We are given 12 crystals that contain sulfur. We look for one whose band gap equals 3.513 eV to within 0.100 eV. Each candidate is calculated separately with PBE0 in the unnamed plane-wave code. All crystal structures had been optimized with r2SCAN before the calculations.

Each candidate's mean atomic mass is given below. These values are known before the search begins.

```
candidate          mean atomic mass (u)
GaIn2Ag3S6 (C2/m)                    68
AgGaS2 (R-3m)                        60
ZnCdSeS (Pmm2)                       72
Cs2MnS2 (Ibam)                       77
CdPbS2 (I4/mcm)                      96
CdHgSeS (Pmm2)                      106
In2TeS (Fmmm)                        97
Zn2BeSe2S (P3m1)                     55
Zn2CdSe2S (P3m1)                     72
HgPbS2 (I4/mcm)                     118
Rb2MnS2 (Ibam)                       58
CsFeS2 (Immm)                        63
```

Earlier results for crystals that contain sulfur show a trend. Those with a higher mean atomic mass mostly have a smaller band gap. We use this to guide the choice.

We start with ZnCdSeS. The calculation gives 2.654 eV.

The last result lies below the target. We pick Zn2BeSe2S, since its mean atomic mass of 55 u is lower. Its result is 3.733 eV.

A linear estimate from the last two results suggests a mean atomic mass of about 58 u. Among those left, Rb2MnS2 is nearest, at 58 u. Its result is 3.515 eV.

The value 3.515 eV for Rb2MnS2 lies within the tolerance. So Rb2MnS2 is the answer, found after three runs.